The question is which of 14 antimony-doped crystals reaches a maximum gap near the Fermi level of 1.09 eV, with a tolerance of 0.05 eV. Candidates are calculated individually with PBE in CP2K 2026.2.

The change in volume per atom of each candidate is known from earlier calculations and is listed below.

| candidate | crystal structure | defect | change in volume (%) |
|---|---|---|---|
| PbS | rock salt | Sb-doped, cell of 32 atoms | 0.101 |
| BAs | zinc blende | Sb-doped, cell of 32 atoms | 1.918 |
| HgZnTe2 | R3m | Sb-doped, cell of 28 atoms | 3.452 |
| Si | diamond | Sb-doped, cell of 32 atoms | 1.524 |
| Al5GaAs6 | Pmm2 | Sb-doped, cell of 24 atoms | 2.136 |
| Si3Ge3N8 | Pm | Sb-doped, cell of 28 atoms | 3.849 |
| Pb6Te5Se | C2/m | Sb-doped, cell of 24 atoms | −0.831 |
| HfGeSn2O8 | Cmm2 | Sb-doped, cell of 24 atoms | 1.713 |
| Ba2MgWO6 | Fm-3m | Sb-doped, cell of 40 atoms | 3.849 |
| CdF2 | fluorite | Sb-doped, cell of 24 atoms | 3.472 |
| Ge3N4 | P6_3/m | Sb-doped, cell of 28 atoms | 3.434 |
| SiGe | Cm | Sb-doped, cell of 36 atoms | 1.181 |
| PbTe | rock salt | Sb-doped, cell of 32 atoms | −0.911 |
| Si5Ge | I-4m2 | Sb-doped, cell of 30 atoms | 1.715 |

For antimony-doped crystals, earlier results link a larger change in volume per atom with a larger maximum gap near the Fermi level in most cases. Candidates are picked on that basis.

1. Starting with Sb-doped CdF2, the result is 2.60 eV.
2. The value exceeds the target, so the search moves to a smaller change in volume per atom. Sb-doped Pb6Te5Se, at −0.831 %, gives 0.38 eV.
3. Joining the two most recent results by a straight line indicates a change in volume per atom of about 0.545 %. Among those left, Sb-doped PbS (0.101 %) lies nearest and gives 0.51 eV.
4. The result is too low, so the next candidate has a larger change in volume per atom: Sb-doped HfGeSn2O8, at 1.713 %. It gives 0.55 eV.
5. Below target. Next is Sb-doped Ge3N4, chosen for its larger change in volume per atom (3.434 %), with the result 1.12 eV.

With this result the target of 1.09 eV is met, and the search stops after five runs.